Using PBE in GPAW, we search for the share of Mo replaced by Fe at which Mo (bcc) has a lattice parameter a of 3.01 Å, to within 0.02 Å. Calculations are available only at 0, 25, 50, 75 and 100 %.

We begin at 0 %, which gives 3.16 Å. The first run sat at the edge of the available settings and exceeded the target. The search therefore moved inward to 50 %, where the result was 3.01 Å. The search ends at 50 %, where the result, 3.01 Å, agrees with 3.01 Å within the tolerance.